This search sought the share of Zn replaced by Be giving ZnSe (zinc blende) a Young's modulus of 87.8 GPa, within 3.0 GPa. All runs used PET-OMAD-S with UPET 0.3.1. Runs were possible only at 0, 25, 50, 75 and 100 %.

The search started at 50 %, which gave 96.8 GPa.

Too high, but one point did not fix the direction. A second run at 25 % gave 85.8 GPa.

This was close enough to 87.8 GPa to end the search. In total it took two runs.